## Matching a target electron affinity within a set of films that contain oxygen

Which of 9 films that contain oxygen has an electron affinity of 4.9 eV, within 0.1 eV? We calculate the electron affinity with HSE03 in VASP, one candidate at a time. The crystal structures had been relaxed with r2SCAN before these calculations.

For each candidate, the band gap is known from earlier calculations, as shown in the table.

| candidate | crystal structure | film | band gap (eV) |
|---|---|---|---|
| ZrHfTi2O8(100) | Imm2 | 10.1 Å | 3.0 |
| ZnO(110) | rock salt | 4.5 Å | 0.2 |
| ScOF(010) | P2_1/c | 7.7 Å | 3.3 |
| Zn2AgBO4(100) | I-42m | 9.5 Å | 1.9 |
| NbInO4(001) | P2/c | 5.1 Å | 3.8 |
| HfGeN2O(010) | Cc | 12.3 Å | 2.7 |
| MgZnO2(11-20) | R3m | 8.1 Å | 3.2 |
| BiVO4(001) | I4_1/a | 8.7 Å | 2.9 |
| TiSiO4(010) | Cmmm | 15.7 Å | 2.1 |

For films that contain oxygen, a larger band gap mostly goes with a smaller electron affinity, according to earlier results. This helps us decide which candidate to try.

1. First we calculate TiSiO4(010) and obtain 6.3 eV.
2. We need a lower result, which points to a larger band gap. ZrHfTi2O8(100), with 3.0 eV, gives 4.9 eV.

This lies within the tolerance of the target, so we have found our crystal.